What pressure brings the lattice parameter a of CO2 (P6_222) to 4.208 Å? We accept anything within 0.004 Å and find it with r2SCAN calculations in the unnamed plane-wave code. The list of possible settings is short: 0, 3, 6, 9 and 12 GPa. Nothing outside that list can be run.

Starting at 0 GPa, we get 4.246 Å. The result is too high. It helps to recall that pressure usually shortens the lattice parameters. Following that, we try 3 GPa, which gives 4.228 Å.

From the last two runs, a linear estimate says about 6.3 GPa. We go to 6 GPa, as close as we can get, and the result is 4.209 Å. That falls within the tolerance, so we are done.

The table below lists every run from this section, in the order we ran them.

| pressure (GPa) | a (Å) |
|---|---|
| 0 | 4.246 |
| 3 | 4.228 |
| 6 | 4.209 |